### In-plane stress of AlN (zinc blende) as a function of biaxial strain in the (001) plane

The aim is to find the biaxial strain in the (001) plane at which AlN (zinc blende) has an in-plane stress of 2.790 GPa to within 0.400 GPa. Each run is a PBEsol calculation in the unnamed code. Only -1.6, -0.8, +0.8 and +1.6 % can be used as settings for the runs.

The search begins at +0.8 %, with a result of 2.083 GPa.

The search moves to +1.6 %, because the value is too low and more stretching needs more tensile stress. The result there is 4.006 GPa.

Neither +0.8 % nor +1.6 % gives a result within the tolerance, although the target of 2.790 GPa lies between them and no setting exists in between. The best is +0.8 %, with 2.083 GPa. A straight line through both results meets the target at roughly +1.09 %.